Which shear strain between [110] and [001] gives CdTe (zinc blende) a mean nearest-neighbour distance of 2.807 Å, within 0.001 Å? To find out, we calculate the mean nearest-neighbour distance with PBEsol in VASP at several settings. We can carry out runs at 0, +1.5, +3 and +4.5 % and at no other settings.

Starting at 0 %, we find 2.812 Å. Starting at an end of the range gave a value that was too high. That leaves a single direction to search in, and the next choice is +3 %. It yields 2.804 Å. A linear estimate from the last two runs puts the target near +1.9 %. The nearest setting we can use is +1.5 %, and it gives 2.808 Å. This meets the tolerance, and no further runs are needed.

All of these runs are gathered in the table that follows, listed in the order in which they were done.

<table>
<tr><th>strain (%)</th><th>mean nearest-neighbour distance (Å)</th></tr>
<tr><td>0</td><td>2.812</td></tr>
<tr><td>3</td><td>2.804</td></tr>
<tr><td>1.5</td><td>2.808</td></tr>
</table>